Which of these 13 crystals that contain yttrium has a formation energy of -1.87 eV/atom, within 0.10 eV/atom? We'll check them one by one, using LDA in CP2K.

We already know the mean nearest-neighbour distance of each candidate from earlier calculations. Here they are.

```
candidate	structure	mean nearest-neighbour distance (Å)
YSc2N3	P-3m1	2.266
Y3GaCdS7	P6_3	2.475
Y2SnPbO6	R-3	2.128
Y2ScInN4	C2/m	2.299
LaYH6O6	P-6	1.188
Y2AlInN4	P2/m	2.232
Y2GaInSe6	P-6m2	2.627
YScIn2N4	R-3m	2.301
YSc2Al2N5	R-3m	2.152
YI3	R-3	2.974
LaYAl2O6	R32	1.966
YSc4N5	I4/m	2.194
Y2ScAlO6	P-6m2	1.987
```

Here is a useful trend. Among crystals that contain yttrium, when the mean nearest-neighbour distance is larger, the formation energy is mostly higher too. Earlier results show this. We follow it.

The first run is Y2ScAlO6, and it gives -3.76 eV/atom. Too low. So next we want a larger mean nearest-neighbour distance. That's YI3, at 2.974 Å. It gives -1.86 eV/atom. Good. This is the crystal we wanted.